Calculations with PBE in the unnamed code are used to find, among 12 crystals that contain tungsten, a crystal whose maximum zone-centre phonon frequency without LO shift equals 648.80 cm⁻¹ to within 20.00 cm⁻¹. Only one candidate is calculated at a time.

The candidates are listed below together with their volume per atom, taken from earlier calculations.

| candidate | volume per atom (Å³) |
|---|---|
| Hf2W2C3 (R-3m) | 12.787 |
| Ru2W (P-3m1) | 14.902 |
| W2SiC (P4/mmm) | 13.213 |
| CoWSi2 (P4/mmm) | 12.736 |
| HfW3O8 (P2/m) | 11.753 |
| CoWSi4 (P4/mmm) | 14.225 |
| W5Mo2 (Fmmm) | 16.043 |
| HfPdWSi (Pmmm) | 16.141 |
| NbWO4 (Cmmm) | 11.625 |
| Nb2CrWN2 (P4mm) | 11.906 |
| TiWO5 (Pmn2_1) | 13.538 |
| ZrWN2 (P-3m1) | 11.170 |

For crystals that contain tungsten, a larger volume per atom has been found in earlier results to go mostly with a lower maximum zone-centre phonon frequency without LO shift, and the selection was guided accordingly.

The calculation for W5Mo2, chosen as the first candidate, gives 242.52 cm⁻¹. Since the value is too low, the search moves to a smaller volume per atom. For Hf2W2C3, with 12.787 Å³, 659.57 cm⁻¹ is obtained. This crystal is thus the one sought, and no further candidates were calculated. In total, two runs were made.